We want the share of P replaced by As at which InP (zinc blende) has a bulk modulus of 63.56 GPa, with a tolerance of 0.80 GPa. Each run is a GFN1-xTB calculation in tblite. The available settings are 0, 25, 50, 75 and 100 %. Values between them cannot be run.

We start at 0 %. The result is 68.01 GPa.

The result of the first run, made at the edge of the range of settings, was above the target. This leaves settings on one side only. Of these, 25 % is run next, with the result 63.89 GPa.

No further runs are needed, because this value is within the tolerance. In total, the search took two runs.